Among 10 crystals of space group Imm2, we look for a Fermi velocity of 3.88 ×10⁵ m/s, allowing a tolerance of 0.10 ×10⁵ m/s. The Fermi velocity is computed with PBE in CP2K, one candidate at a time.

The following table gives the mean atomic mass, which is known for all candidates.

| candidate | mean atomic mass (u) |
|---|---|
| HfTaN2 | 96.86 |
| TaVP2 | 73.46 |
| AlWMo | 102.26 |
| VWN2 | 65.70 |
| WMoC2 | 75.95 |
| TaNbP2 | 83.95 |
| NbW2Mo | 139.13 |
| TaNbBiAs | 139.44 |
| NbVP2 | 51.45 |
| CrWN2 | 65.96 |

The choice of the next candidate follows a tendency seen in earlier results for crystals of space group Imm2, where a higher mean atomic mass mostly goes with a higher Fermi velocity. A first calculation for WMoC2 yields 5.30 ×10⁵ m/s. Since the result is too high, the next candidate should have a lower mean atomic mass. We choose NbVP2, with 51.45 u, and obtain 2.39 ×10⁵ m/s. A linear estimate from the last two results places the target near a mean atomic mass of 63.99 u. The closest remaining candidate is VWN2 (65.70 u), which yields 3.83 ×10⁵ m/s. With this result, the crystal sought has been found, after three runs in total.